**Finding the biaxial strain in the (100) plane that sets the density of MoB (Cmcm)**

For MoB (Cmcm), the density should be 8.46 g/cm³, within 0.02 g/cm³. Which biaxial strain in the (100) plane gives this? r2SCAN calculations in the unnamed code are used to find out. We can run the calculation at 0, +1.2, +2.4 and +3.6 % only.

We begin at 0 % and get 8.61 g/cm³. The result is too high. Recall that stretching a crystal usually lowers its density. We therefore try +1.2 % and get 8.47 g/cm³. The result is close enough to 8.46 g/cm³. The search ends after two runs.